The aim is to find, among 9 crystals of space group Im-3m that contain oxygen, one with a lattice parameter a of 8.418 Å, within 0.030 Å. Candidates are calculated one after another with SevenNet-0 in SevenNet.

For each candidate, the mean atomic mass is already available:

| candidate | mean atomic mass (u) |
|---|---|
| Ba4Sn3PbO12 | 65.2 |
| LaY3Al4O12 | 35.3 |
| Ba3CaTi4O12 | 41.8 |
| La4Al3FeO12 | 44.2 |
| Ba4HfSn3O12 | 63.8 |
| Na4Ta3NbO12 | 46.0 |
| Ba4TiSn3O12 | 57.3 |
| La3YAl4O12 | 40.3 |
| BaCa3Ti4O12 | 32.1 |

Previous results for crystals of space group Im-3m that contain oxygen suggest a link: a higher mean atomic mass mostly comes with a larger lattice parameter a. The choice of candidates follows this. First comes BaCa3Ti4O12, with a lattice parameter a of 7.851 Å. Too low. The search moves to a higher mean atomic mass and takes Na4Ta3NbO12 (46.0 u). Its result is 7.978 Å. Since the value is too low, Ba4HfSn3O12 is chosen next for its higher mean atomic mass, 63.8 u. It gives 8.381 Å. That is too low, so the next candidate has a higher mean atomic mass: Ba4Sn3PbO12, with 65.2 u. It gives 8.461 Å. The search ends without a match. Based on the results so far and the rule that guided the search, the wanted crystal should have a mean atomic mass between 63.8 u and 65.2 u. None of the untried candidates falls in that range. The closest result was that of Ba4HfSn3O12, at 8.381 Å.